Target: a maximum zone-centre vibration frequency of 273.75 cm⁻¹ ± 1.00 cm⁻¹ for GaSe (R3m). Setting varied: share of Se replaced by Te. Method: rVV10 in the unnamed code. Runs are available only at 0, 25, 50, 75 and 100 %.

At 100 %, the starting point, the result is 263.57 cm⁻¹.

The starting run, at the edge of the range, returned a value below the target. This leaves settings on a single side. The run with 50 % follows and yields 273.21 cm⁻¹. The value falls inside the tolerance, and the search ends here.